This section finds the strain along [100] under uniaxial stress that gives TaNb3AsP3 (Pmm2) a density of 8.163 g/cm³, within 0.004 g/cm³. All runs used PBEsol as implemented in VASP. Only -1.5, -0.75, 0, +0.75 and +1.5 % are available as settings for the runs.

We started at -1.5 %. This gives 8.229 g/cm³. The current result is too high. Because stretching a crystal usually lowers its density, the search moved to 0 %, which gave 8.186 g/cm³. A straight line through the last two runs reaches the target at about +0.80 %. The nearest available setting is +0.75 %, which gives 8.163 g/cm³. This meets the target within the tolerance. The search required three runs.

Each run from the steps above is given in the table below, in the order performed.

\begin{tabular}{lr}
\hline
strain (\%) & density (g/cm³) \\
\hline
-1.5 & 8.229 \\
0 & 8.186 \\
0.75 & 8.163 \\
\hline
\end{tabular}